**Searching among crystals that contain tin for a crystal with a chosen effective electron mass**

Calculations at the PBE level in FLEUR are used here to find, one by one, which of 15 crystals that contain tin has an effective electron mass of 0.30 mₑ, within 0.01 mₑ. As input, the calculations used structures previously relaxed with PBEsol.

Each candidate's band gap, taken from earlier calculations, appears in the following table.

```
candidate,band gap (eV)
SrSn2PbO6 (P4/mmm),1.480
MgSnO3 (R-3),2.830
CsSnBrCl2 (P4/mmm),0.327
MgSn2Br6 (P-31m),1.654
Li2SnO2 (P-3m1),0.803
Sr2HfSnO6 (C2/m),4.217
CaZr2SnO6 (P4/mmm),2.703
HfSnO3 (cubic perovskite),1.764
Ba2SnPbO6 (I4/m),0.413
MgZnSiSnO6 (R3),2.651
SiSn3O8 (Immm),1.478
Si5Sn3 (P-43m),0.475
HfSi2SnO8 (Pmmm),1.984
CsRbSnCl6 (F-43m),2.575
SiGeSn2O8 (P2/m),1.505
```

Guiding the choice is a rule from earlier results for crystals that contain tin: a larger band gap mostly comes with a larger effective electron mass. A first calculation on Sr2HfSnO6 yields 0.39 mₑ. Since the result is too high, MgSnO3 is chosen next for its smaller band gap of 2.830 eV, and it gives 0.30 mₑ. The search is complete after two runs, since this crystal meets the target.